## Finding the pressure that gives ScInN2 (R-3m) the density I want

The aim is to locate the pressure for which the density of ScInN2 (R-3m) comes to 6.546 g/cm³ within 0.010 g/cm³, using rev-vdW-DF2 in VASP 6.6.1. We can run the calculation at 0, 2, 4 and 6 GPa and at no other setting.

Starting at 0 GPa, the calculation yields 6.451 g/cm³. The value so far is too low, and since pressure raises the density, the next setting to try is 4 GPa, which gives 6.584 g/cm³. Following a linear estimate based on the last two runs, the target lies near 2.9 GPa. The nearest available choice, 2 GPa, gives 6.519 g/cm³. No available setting hits the target. The neighbouring settings 2 GPa and 4 GPa bracket 6.546 g/cm³, yet both miss it by more than the tolerance, with 2 GPa coming closest at 6.519 g/cm³. Interpolating linearly between them puts the target at roughly 2.8 GPa.

Here is the full list of runs, in the same order as I went through them above.

| pressure (GPa) | density (g/cm³) |
|---|---|
| 0 | 6.451 |
| 4 | 6.584 |
| 2 | 6.519 |